**Determination of the pressure at which CeO2 (fluorite) attains a specified volume per atom**

The pressure at which the volume per atom of CeO2 (fluorite) reaches 12.9 Å³, within 0.1 Å³, is sought. It is determined by calculations with PET-OMat-S in UPET 0.3.1. Runs are limited to the following settings: 0, 2.5, 5 and 10 GPa.

A first calculation is made at 5 GPa, with the result 13.2 Å³. The current value being too high, the next setting is taken on the side indicated by the fact that pressure lowers the volume per atom. At 10 GPa, 12.9 Å³ is found. Accordingly, 10 GPa is the setting sought, with a value of 12.9 Å³.